Calculations with PBEsol in GPAW are used to search 10 crystals of space group I4/mmm that contain iridium for one with a density of 12.41 g/cm³, within 0.20 g/cm³. Only one candidate is calculated at a time.

Below, each candidate is listed together with its known mean atomic mass.

```
candidate  mean atomic mass (u)
Al2CoIr                   76.28
CeAl2Ir2                 115.70
Ir2RuSi6                  72.67
Ba2IrO4                   75.84
LaIr2Si2                 115.90
Cu2Ir                    106.44
Rh2IrSn                  129.19
LuIr2Si2                 123.12
BaIr2B2                  108.68
Co2Ir                    103.36
```

The selection is guided by earlier results for crystals of space group I4/mmm that contain iridium, in which a higher mean atomic mass mostly accompanies a higher density.

The search is begun with Rh2IrSn, for which 14.24 g/cm³ is obtained.

The value lies above the target. A candidate with a lower mean atomic mass is therefore needed, and BaIr2B2, with 108.68 u, is calculated, giving 10.41 g/cm³.

From a linear estimate based on the last two results, the target should be met at a mean atomic mass near 119.39 u. The closest candidate left is LaIr2Si2, with 115.90 u, for which 11.14 g/cm³ is obtained.

If the last two results are joined by a straight line, the target corresponds to a mean atomic mass of roughly 128.46 u. Among those not yet calculated, LuIr2Si2 (123.12 u) is nearest, and the result is 12.88 g/cm³.

On the basis of the results obtained and the rule used to guide the search, the required crystal is expected to have a mean atomic mass between 115.90 u and 123.12 u. None of the candidates not yet calculated falls within this interval. The closest value found is that of LuIr2Si2, 12.88 g/cm³, and the search is therefore ended after four runs.